Of 9 crystals of space group P-4m2 that contain sulfur, one was sought with a longitudinal speed of sound of 3.572 km/s, within 0.060 km/s. The longitudinal speed of sound was calculated candidate by candidate, using PET-OMat-S in UPET.

Values of volume per atom from earlier calculations, one per candidate:

```
candidate	volume per atom (Å³)
TiSnS4	22.3
CdCuS2	21.6
BeCuS2	16.0
CuInS2	21.7
Cd2TeS	31.0
Hg2TeS	31.8
Zn2TeS	24.7
CdHgS2	26.6
Li2VS2	18.4
```

For crystals of space group P-4m2 that contain sulfur, earlier results showed volume per atom and longitudinal speed of sound moving in opposite directions: where the volume per atom was larger, the longitudinal speed of sound was mostly lower. The candidates were chosen accordingly.

First candidate: Cd2TeS. Its longitudinal speed of sound came out as 3.493 km/s. Result too low. Moved to a smaller volume per atom with CdHgS2 (26.6 Å³): 3.537 km/s. That matched the target of 3.572 km/s within the tolerance, and the search among crystals stopped here.